# Screening crystals that contain sulfur for a target band gap

The question addressed here is which of 14 crystals that contain sulfur has a band gap of 3.5 eV, within 0.1 eV. The band gap is calculated with r2SCANh in VASP, one candidate at a time. The crystal structures used here had previously been relaxed with PBEsol. The known mean atomic masses of the candidates are listed in the table below.

\begin{tabular}{lrr}
\hline
candidate & structure & mean atomic mass (u) \\
\hline
Zn3HgSe2S2 & Amm2 & 77.3 \\
ZnHgS2 & P3m1 & 82.5 \\
Zn4SeS3 & P-43m & 54.6 \\
ZnS & P6\_3mc & 48.7 \\
CdS & NiAs type & 72.2 \\
Pb2SeSO6 & Pm & 62.1 \\
PbS & NiAs type & 119.6 \\
Mg2ZnHgSe2S2 & Amm2 & 67.1 \\
Sr4SeS3 & Pm-3m & 65.7 \\
TiAg4S4 & I-42m & 67.5 \\
Li2VCuS4 & P-42m & 32.1 \\
Zn2SeS & P-4m2 & 60.4 \\
GaCdSbS4 & I-4 & 61.7 \\
MgScS2I & I-4m2 & 52.1 \\
\hline
\end{tabular}

Among crystals that contain sulfur, a higher mean atomic mass has mostly gone with a smaller band gap in earlier results, and the search makes use of this.

Starting with MgScS2I, the calculation gives a band gap of 3.1 eV.

This is too low, so a crystal with a lower mean atomic mass is taken next: ZnS, whose mean atomic mass is 48.7 u. It gives 3.5 eV.

Having reached the target after two runs, the search ends with this crystal.